The task is to find, among 11 crystals that contain cadmium, one whose minimum direct gap is 2.127 eV, within 0.050 eV. I calculate candidates one by one with PBEsol in Quantum ESPRESSO. Here is the formation energy for each candidate, as known from earlier calculations.

```
candidate   structure  formation energy (eV/atom)
Mg2Cd3TeS4      I-4m2                      -0.867
Zn5CdO6            Cm                      -1.377
In4CdP4S          R3m                      -0.286
CdPbO2         P2_1/m                      -0.941
ZnCd4Se2S3       Imm2                      -0.619
ZnCdSn4O10       Amm2                      -1.562
MgZn2CdS4         R3m                      -0.899
ZnCd3Te3Se        R3m                      -0.402
Cd2SnPb2S5        R3m                      -0.527
Cd2GeSnO6          R3                      -1.457
Mg5CdO6            Cm                      -2.380
```

The choice follows a trend from earlier results for crystals that contain cadmium: a higher formation energy mostly comes with a smaller minimum direct gap.

For MgZn2CdS4, the first candidate, the minimum direct gap comes out at 1.574 eV. That is too low, so I take a crystal with a lower formation energy next: ZnCdSn4O10, whose formation energy is -1.562 eV/atom. It gives 0.897 eV. Against the rule of thumb, ZnCdSn4O10 takes me further from the target. Clearly more than the formation energy matters. Since the result lies below the target, I pick Mg5CdO6, whose formation energy is lower at -2.380 eV/atom. It gives 2.127 eV. With 2.127 eV, Mg5CdO6 meets the target. That takes three runs.